Selection of a crystal with a given lattice parameter a from a set of crystals with the cubic perovskite structure that contain oxygen

Calculations with MACE-MPA-0 in MACE 0.3.16 are used to find, among 11 crystals with the cubic perovskite structure that contain oxygen, a crystal whose lattice parameter a equals 4.20 Å to within 0.01 Å. Only one candidate is calculated at a time. The table below summarizes the mean atomic mass of each candidate, which does not need to be calculated.

```
candidate  mean atomic mass (u)
CdTiO3                     41.7
KNbO3                      36.0
CaVO3                      27.8
TiBiO3                     61.0
LiNbO3                     29.6
LuYO3                      62.4
TaAgO3                     67.4
SrSnO3                     50.9
CdPbO3                     73.5
LaGaO3                     51.3
EuTiO3                     49.6
```

For crystals with the cubic perovskite structure that contain oxygen, a higher mean atomic mass has been found in earlier results to go mostly with a larger lattice parameter a, and the selection was guided accordingly.

The first candidate is CaVO3, for which a lattice parameter a of 3.86 Å is obtained.

A crystal with a higher mean atomic mass is required because the result lies below the target. CdPbO3, with a mean atomic mass of 73.5 u, is calculated next and gives 4.19 Å.

This is within the tolerance of the target, 4.20 Å, and this crystal is therefore identified as the one sought. The search ended after two runs.